## Target mean nearest-neighbour distance of ZrSnSe4 (single layer): scan over biaxial strain in its plane

The question was at which biaxial strain in its plane the mean nearest-neighbour distance of ZrSnSe4 (single layer) would come to 2.7203 Å, with a tolerance of 0.0010 Å. Calculations with PBEsol in CP2K were used to answer it. Runs could be carried out only at -1.5, -0.75, 0, +0.75 and +1.5 %.

The search began with a run at +1.5 % and a result of 2.7254 Å. So far the value had been too high. It is established that stretching a crystal usually moves its atoms apart, so 0 % was chosen for the next run, and it gave 2.7137 Å.

From the last two runs, a linear estimate placed the target near +0.85 %. We used the closest available setting, +0.75 %, and obtained 2.7196 Å. With this result inside the tolerance, the search was complete after three runs.